# Finding a crystal with the wanted minimum direct gap among crystals that contain nitrogen

I looked for a crystal among 11 crystals that contain nitrogen with a minimum direct gap of 6.08 eV, give or take 0.30 eV. Each candidate was calculated in turn with mBJ in VASP. All structures come from an earlier relaxation with PBEsol.

I had the mean atomic mass for every candidate beforehand. Here it is:

\begin{tabular}{lr}
\hline
candidate & mean atomic mass (u) \\
\hline
LuCuIN (P3m1) & 94.86 \\
YSc2In2N5 (Imm2) & 47.85 \\
Sc5AlIn2N8 (P2) & 37.09 \\
AlGa3In2N6 (Cm) & 45.82 \\
InAlN2 (I-42d) & 42.45 \\
AlNO4 (I-4) & 17.50 \\
BN (zinc blende) & 12.41 \\
YScAlN3 (I4mm) & 33.81 \\
Si3N4 (P31c) & 20.04 \\
InAlN2 (P-4m2) & 42.45 \\
Ga3InN4 (P3m1) & 47.50 \\
\hline
\end{tabular}

Among crystals that contain nitrogen, a higher mean atomic mass has mostly gone with a smaller minimum direct gap in earlier results, so I let that guide which candidate to try. I started with Sc5AlIn2N8, which gives 2.31 eV. Too low. I moved to BN, whose mean atomic mass is lower at 12.41 u, and got 10.33 eV. A straight line through the last two results puts the target at a mean atomic mass of about 25.49 u. The nearest candidate left is Si3N4 (20.04 u), and it gives 6.17 eV. This crystal fits the target within the tolerance, and I stopped the search after three runs.